Goal: among 15 crystals of space group P2/m, find one with a Young's modulus of 228.62 GPa within 10.00 GPa. The Young's modulus is computed with MACE-MPA-0+D3(BJ) in MACE 0.3.16 for one candidate after another.

I collected the formation energy of the candidates from earlier calculations in the following table.

```
candidate   formation energy (eV/atom)
PtSnS4                          -0.497
GaInCu2O4                       -1.353
ZrSi2GeO8                       -2.704
Mg4ZrSnO8                       -2.795
Mg4GeSnO8                       -2.493
ZnCdH4O4                        -1.265
BaSrBi4O12                      -1.589
WMoTeSe3                        -0.519
MgZnI4                          -1.101
BiSbTe3                         -0.197
ZrHf2SnS8                       -1.371
HfSi2GeO8                       -2.778
AgSbH4O4                        -0.979
BaSrAs4O12                      -1.998
MnPbI2Cl2                       -1.084
```

Earlier results for crystals of space group P2/m show that those with a higher formation energy mostly have a lower Young's modulus. This relation guides the choice among the candidates. Starting with BiSbTe3, I obtain a Young's modulus of 46.68 GPa. The value lies below the target, which points to a lower formation energy. The next candidate is BaSrBi4O12, with -1.589 eV/atom, and it yields 72.12 GPa. Since the result is below the target, I picked a crystal with a lower formation energy: HfSi2GeO8, at -2.778 eV/atom. It gives 389.66 GPa. Linear estimate from the last two results: a formation energy of about -2.175 eV/atom. Nearest remaining candidate: BaSrAs4O12, with -1.998 eV/atom. Result: 141.32 GPa. A linear estimate from the last two results points to a formation energy near -2.272 eV/atom. The closest remaining crystal is Mg4GeSnO8, at -2.493 eV/atom, which gives 223.75 GPa. The result meets the target value 228.62 GPa, so this is the crystal I was looking for.